# Screening of crystals that contain gallium for a target minimum direct gap

This record covers a search among 11 crystals that contain gallium for a minimum direct gap of 0.76 eV within 0.10 eV. The minimum direct gap of each candidate was calculated individually, using HSEsol in VASP 6.6.1. Structural relaxation had been done separately, with r2SCAN.

The table below gives the known mean atomic mass for every candidate.

```
candidate,mean atomic mass (u)
GaN (rock salt),42
Ga2TeSe2 (P1),85
InGaZnO4 (R3m),45
GaIn2P3 (Imm2),65
GaIn3Te4 (I422),116
GaIn2AsP2 (Cc),73
Sc2GaInO6 (R3),37
GaAlP2 (I-42d),40
AlGa6InSb8 (F-43m),96
AlGaSbAs (Pmm2),73
GaIn2As3 (P3m1),87
```

Among crystals that contain gallium, earlier data showed mean atomic mass and minimum direct gap mostly moving in opposite directions: a higher mean atomic mass usually meant a smaller minimum direct gap. Candidates were picked accordingly.

A first calculation for GaIn2P3 returned 1.61 eV. To bring the value down, a higher mean atomic mass was needed. Ga2TeSe2, at 85 u, was calculated and returned 1.92 eV. The result for Ga2TeSe2 moved away from the target, contrary to the rule of thumb, so the mean atomic mass was not all that counted. The search continued. With the result too high, the search moved to a higher mean atomic mass: AlGa6InSb8 (96 u), which gave 0.71 eV. This crystal satisfied the criterion, and the search was closed.